Which of 11 crystals that contain lead has a Debye temperature of 118 K, within 10 K? To find out, the Debye temperature is calculated with MACE-MPA-0 in MACE 0.3.16, one candidate at a time.

What is known beforehand is the mean atomic mass of each crystal, listed in the table below.

| candidate | structure | mean atomic mass (u) |
|---|---|---|
| MgPb3 | Cu3Au type | 161.5 |
| KNaLi6Pb2O8 | P1 | 35.9 |
| La2SnPbO6 | R-3 | 70.0 |
| BaPb5 | P6/mmm | 195.6 |
| Ba4PbO5 | I4/m | 83.7 |
| FeGePb | Pbcm | 111.9 |
| BaSr2PbO | P4/mmm | 107.2 |
| CaAl2PbO6 | P4/mmm | 39.7 |
| Si3Pb3N8 | P-6 | 58.4 |
| Ti4Pt4SnPb3 | P-43m | 142.7 |
| Hf2SnPb3O9 | P3m1 | 82.8 |

Earlier results for crystals that contain lead offer a useful guide: among them, a higher mean atomic mass mostly goes with a lower Debye temperature. That pattern shapes the choice of which candidate to try.

The search starts with Si3Pb3N8, which gives 307 K.

Since the value is above the target, the search moves to a crystal with a higher mean atomic mass, namely Ti4Pt4SnPb3 (142.7 u), which gives 222 K.

Being too high, the result points towards a higher mean atomic mass, so BaPb5 is tried next. Its mean atomic mass is 195.6 u, and it yields 112 K.

With that, the target of 118 K is met within the tolerance, and the search has found its crystal after three runs.